### A worked example: the density of AuSn4 (Ccce) as a function of the biaxial strain in the (001) plane

In this example, the question is at which biaxial strain in the (001) plane the density of AuSn4 (Ccce) reaches 9.059 g/cm³, within 0.010 g/cm³. To answer it, we run calculations with PBEsol in GPAW 26.7.0. Keep in mind that runs can only be done at the following settings: -2.25, -1.5, -0.75 and 0 %.

To begin, a run at 0 % yields 9.020 g/cm³.

So far the value is too low. Since stretching a crystal usually lowers its density, the next setting should lie on the side this points to, so we try -0.75 %. It gives 9.091 g/cm³.

Since -0.75 % and 0 % are neighbouring settings and their results lie on opposite sides of 9.059 g/cm³, there is nothing in between to try, and neither result is within the tolerance. The best we can report is -0.75 %, with 9.091 g/cm³. Linear interpolation between the two gives about -0.41 % as the point where the target would be reached.